### Selecting from crystals that contain carbon by minimum direct gap

Task: among 11 crystals that contain carbon, find one whose minimum direct gap is 6.5 eV, within 0.2 eV. The minimum direct gap comes from PBE calculations in CP2K 2026.2, done one at a time. The structures were relaxed with a different method, r2SCAN, before these calculations.

For each candidate, the mean atomic mass is already available:

\begin{tabular}{lr}
\hline
candidate & mean atomic mass (u) \\
\hline
ZrSi2C3 (I-4m2) & 31 \\
Si5SnC6 (Cm) & 28 \\
HfSi2C3 (I-4m2) & 45 \\
HfSiC2 (P3m1) & 58 \\
SiC (wurtzite) & 20 \\
Cd4CCl4 (I4/mmm) & 67 \\
CO2 (P6\_222) & 15 \\
KSrCO3F (P-6m2) & 29 \\
Rb2PtC2 (P-3m1) & 78 \\
Si2CO6 (C222) & 18 \\
Cd4CF4 (I4/mmm) & 60 \\
\hline
\end{tabular}

Among crystals that contain carbon, a higher mean atomic mass mostly goes with a smaller minimum direct gap, according to earlier results. The search uses this as a guide.

1. For a start, SiC is taken. Its minimum direct gap is 4.0 eV.
2. Since the value is too low, CO2 is chosen next for its lower mean atomic mass, 15 u. It gives 6.4 eV.

That matches the target of 6.5 eV, so this is the crystal sought. The search stops here.